Our aim was to tune the share of P replaced by Sb until the lattice parameter a of GaIn3P4 (P-43m) came within 0.03 Å of 5.76 Å. All runs were done in the unnamed plane-wave code with PBEsol. Only the settings 0, 25, 50, 75 and 100 % were possible for the runs.

We started at 75 % and got 6.25 Å. Since this is too high and we do not yet know which way the value changes, we also ran 100 %, which gives 6.42 Å. A linear estimate based on the last two runs gives about 3 %. We ran 0 %, as close to that as possible, and obtained 5.77 Å. That lies within the tolerance of the target, so no more runs are needed.

For reference, the following table collects every run described above in the order they were done.

<table>
<tr><th>share replaced (%)</th><th>a (Å)</th></tr>
<tr><td>75</td><td>6.25</td></tr>
<tr><td>100</td><td>6.42</td></tr>
<tr><td>0</td><td>5.77</td></tr>
</table>